Screening crystals that contain gallium for a desired density

The question considered here is which of 9 crystals that contain gallium reaches a density of 5.5 g/cm³ to within 0.1 g/cm³. Calculations in Quantum ESPRESSO 7.5 with PBEsol address it, candidate by candidate.

The table below gives the mean atomic mass of the candidates, known before the search begins.

| candidate | mean atomic mass (u) |
|---|---|
| Y2Sc2GaN5 (I4/mmm) | 41 |
| GaIn2B5N8 (Pm) | 29 |
| GaIr (R-3m) | 131 |
| GaInS2 (Pmn2_1) | 62 |
| GaB2N3 (Imm2) | 22 |
| TiGaSb (Fdd2) | 80 |
| AlGaIn2O4 (P-3m1) | 49 |
| Ga3SbN2 (I-4m2) | 60 |
| ScAl2Ga3N6 (P31m) | 33 |

For crystals that contain gallium, previous results suggest that the mean atomic mass and the density tend to rise together: those with a higher mean atomic mass mostly have a higher density. This serves as a guide in the present search.

The search begins with GaIr, for which the calculation gives 15.4 g/cm³.

This value is too high, so a crystal with a lower mean atomic mass is considered next: ScAl2Ga3N6, whose mean atomic mass is 33 u. It gives 4.7 g/cm³.

A linear estimate from the last two results puts the target near a mean atomic mass of 40 u. The closest remaining candidate is Y2Sc2GaN5 (41 u), which yields 5.5 g/cm³.

The deviation from the target lies within the tolerance. This crystal is accordingly the one sought, found after three runs.